## The mean nearest-neighbour distance of PbS (rock salt) as a function of the biaxial strain in the (111) plane

At what biaxial strain in the (111) plane does the mean nearest-neighbour distance of PbS (rock salt) come to 2.967 Å, within a tolerance of 0.001 Å? This is settled by calculations at the PET-OMAD-S level in UPET. Calculations are, however, available only at -2, -1, 0, +1 and +2 %, so the answer must be drawn from these settings alone.

Starting at 0 %, one obtains 2.952 Å. +2 % is the setting taken next. The reasoning is straightforward: the value is at present too low, and stretching a crystal usually moves its atoms apart. At +2 % the calculation gives 2.967 Å. The target of 2.967 Å is thereby met to within the tolerance, and the search stops here.